### Searching crystals that contain zirconium for a wanted formation energy

Which of 14 crystals that contain zirconium has a formation energy of −2.5863 eV/atom, within 0.1000 eV/atom? We calculate the formation energy with PBEsol in GPAW, one candidate at a time. For each candidate we already know the mean atomic mass. The table lists it.

| candidate | structure | mean atomic mass (u) |
|---|---|---|
| ZrHf4W3C8 | Cm | 90.8 |
| BaZrAl2O6 | Imm2 | 37.9 |
| CaSc2ZrO6 | R32 | 31.7 |
| Zr2Ta3 | R-3m | 145.1 |
| Zr2FeBiTe2 | P-4m2 | 117.1 |
| ZrTiPb2O6 | P4/mmm | 64.9 |
| Zr2Si3Ge | C2 | 56.6 |
| ZrTa | P-3m1 | 136.1 |
| ZrSi2SnO8 | Pm | 32.8 |
| ScZrCu2 | Pm | 65.8 |
| Zr2TiTaSi4 | Pmmm | 65.5 |
| ZrTiGe2O6 | I4mm | 38.0 |
| ZrFePb | Ima2 | 118.1 |
| ZrRu2N3 | P-3m1 | 55.9 |

Earlier results for crystals that contain zirconium link the two properties: a higher mean atomic mass mostly comes with a higher formation energy. This holds for crystals that contain zirconium, and we use it to guide the choice. We start with ScZrCu2. The result is −0.1920 eV/atom. The result is too high. We move to a lower mean atomic mass and take CaSc2ZrO6 (31.7 u). It gives −3.3275 eV/atom. From the last two results, a straight line points to a mean atomic mass of roughly 39.8 u. We take ZrTiGe2O6, with 38.0 u, as the closest. It gives −2.2730 eV/atom. Too high. The next candidate should have a lower mean atomic mass. We choose ZrSi2SnO8, whose mean atomic mass is 32.8 u, and get −2.5246 eV/atom. This is the crystal we were looking for.